**Finding the shear strain between [1-100] and [0001] at which CoPdO2 (R-3m) reaches a given Fermi velocity**

Aim: find the shear strain between [1-100] and [0001] at which CoPdO2 (R-3m) has a Fermi velocity of 5.15 ×10⁵ m/s (tolerance 0.01 ×10⁵ m/s). Method: PBEsol, run in the unnamed plane-wave code. Only 0, +1.5, +3 and +4.5 % can be run, and nothing else is available.

Starting at 0 % gives 5.26 ×10⁵ m/s. An end setting was used first and its value is too high. Only one side is left to search, and +3 % comes next, with 5.21 ×10⁵ m/s. Moving on in the same direction to +4.5 %, since the last step fell short, gives 5.15 ×10⁵ m/s. That meets the target of 5.15 ×10⁵ m/s within tolerance. No further runs needed.